At which strain along [1-100] under uniaxial stress does the density of Sc2TaBiN4 (P-6m2) come to 9.057 g/cm³, within a tolerance of 0.010 g/cm³? Calculations with PBE, carried out in VASP, are used to answer this. Runs were possible at -3, -1.5, 0, +1.5 and +3 % only, and the discussion below is confined to these settings.

As a starting point, the calculation at +3 % gives 8.858 g/cm³. At +1.5 %, the calculation gives 8.929 g/cm³. This setting was selected because the preceding value was too low and because stretching a crystal usually lowers its density.

Linear estimation from the two latest runs suggests a setting of about -1.2 %. The nearest available choice, -1.5 %, is calculated next and yields 9.063 g/cm³. With this result, the target of 9.057 g/cm³ is met within the tolerance, and the search concludes after three runs.